To find the pressure that brings the mean nearest-neighbour distance of Ta2Nb3N5 (R-3m) to 2.174 Å (within 0.002 Å), I ran a series of PBEsol calculations with VASP. The choice is limited to 0, 5, 10 and 20 GPa, so any answer has to be one of those.

I started at 20 GPa, which gives 2.145 Å.

The value so far is too low. Since pressure usually brings the atoms closer together, the next setting to try is 10 GPa, and that gives 2.162 Å.

A straight line through the last two runs reaches the target at about 2.9 GPa. The nearest available setting is 5 GPa, which gives 2.171 Å.

Moving on in the same direction, to 0 GPa, gives 2.180 Å.

This is a case where the available settings are simply too coarse. The results for the neighbours 0 GPa and 5 GPa bracket 2.174 Å, but neither is within tolerance. The nearest is 5 GPa, at 2.171 Å. A straight-line interpolation between the two suggests about 3.3 GPa.